The search covers 14 crystals that contain calcium, with the goal of a Young's modulus of 54 GPa to within 4 GPa. Candidates are calculated one by one with MACE-MPA-0 as implemented in MACE. From earlier calculations, the volume per atom is known for every candidate. The values are shown below.

```
candidate      structure  volume per atom (Å³)
BaSr2Ca15           C2/m                44.793
BaCaRu2O6         P4/mmm                12.766
CaCoNiAs2          I-4m2                16.587
Ca2MgAs2H4O10        P-1                10.980
CaZrSb2             R-3m                28.269
CaZrP2              R-3m                21.325
Ca4SbAs             I4mm                29.916
Rb2Ca2SbAs          P4mm                37.394
CaLaTa2O6          Fm-3m                13.232
CaLa2NbO6         P2_1/c                14.440
Ca3Li3SbAsP          P-6                21.875
CaZn5CdCo5          P3m1                15.134
CaZnO2              C2/m                12.249
BaCaMg2O4         P4/mmm                14.559
```

Among crystals that contain calcium, a larger volume per atom has mostly gone with a lower Young's modulus in earlier results, and the search makes use of this.

The calculation for BaSr2Ca15, the first candidate, gives 19 GPa. Since the result is below the target, a crystal with a smaller volume per atom is chosen next. This is Rb2Ca2SbAs, whose volume per atom is 37.394 Å³, and its result is 28 GPa. The last two results, joined by a straight line, indicate a volume per atom of about 16.019 Å³. The next candidate is therefore CaCoNiAs2, whose volume per atom of 16.587 Å³ is closest, and the calculation gives 85 GPa. Drawing a straight line through the two most recent results points to a volume per atom near 27.903 Å³. Among the crystals left, CaZrSb2, at 28.269 Å³, is nearest, and its result is 78 GPa. The result lies above the target, so the search turns to Ca4SbAs, whose volume per atom of 29.916 Å³ is larger. Its calculated value is 63 GPa. The search ended without a match. Judging from the results so far and the rule that guided the search, the sought crystal should have a volume per atom between 29.916 Å³ and 37.394 Å³, but none of the untried candidates falls in that range. The closest result, 63 GPa, belonged to Ca4SbAs.